**Finding a target minimum direct gap among crystals of four elements**

Among 9 crystals of four elements, we look for one with a minimum direct gap of 4.318 eV, within 0.100 eV. We calculate candidates one by one with SCAN in VASP. The table lists the formation energy of every candidate, taken from earlier calculations.

\begin{tabular}{lr}
\hline
candidate & formation energy (eV/atom) \\
\hline
Y2Sc5InN8 (C222) & -1.834 \\
RbLuAsI (R3m) & -1.356 \\
KLaZr2O6 (Amm2) & -3.581 \\
Al2InAsP2 (I-4m2) & -0.551 \\
SrCaHf2O6 (Fm-3m) & -3.666 \\
SrZrAl2O6 (I-42m) & -3.402 \\
LuScAl2S6 (P2\_1/c) & -1.601 \\
BaNbAsO6 (P312) & -2.464 \\
CsGeI2Br (P4/mmm) & -1.141 \\
\hline
\end{tabular}

Earlier results on crystals of four elements point to a trend: where the formation energy is higher, the minimum direct gap is mostly smaller. This trend guides the choice. For RbLuAsI, our first candidate, the minimum direct gap is 2.480 eV. Too low. A lower formation energy should help, so we try SrZrAl2O6 (-3.402 eV/atom) and get 3.245 eV. The result falls short, so we pick SrCaHf2O6, whose formation energy is lower at -3.666 eV/atom. We obtain 4.262 eV. So this is the crystal we want. The search takes three runs in total.